The aim is to find, among 9 crystals of space group P3m1, one with a formation energy of -0.1723 eV/atom, within 0.0400 eV/atom. Candidates are calculated one after another with PBEsol in VASP. Earlier calculations give the mean nearest-neighbour distance for each candidate, as listed below.

\begin{tabular}{lr}
\hline
candidate & mean nearest-neighbour distance (Å) \\
\hline
Sn2SbI & 3.05 \\
TiMoN & 2.07 \\
Hg3SeS2 & 2.57 \\
WMoSi & 2.62 \\
CoPt2W2Si4 & 2.41 \\
Cd3Hg3SeS5 & 2.55 \\
Cd2HgTe3 & 2.81 \\
Sr3ZrTiRuO9 & 2.12 \\
Cd5PbS6 & 2.55 \\
\hline
\end{tabular}

In crystals of space group P3m1, as earlier results show, the formation energy mostly rises with the mean nearest-neighbour distance: a larger mean nearest-neighbour distance goes with a higher formation energy. This guides the search. The search starts with Sr3ZrTiRuO9, which gives -2.8668 eV/atom. The value lies below the target, so the next candidate needs a larger mean nearest-neighbour distance. Sn2SbI, with 3.05 Å, gives -0.1721 eV/atom. That settles it: this is the crystal that was looked for.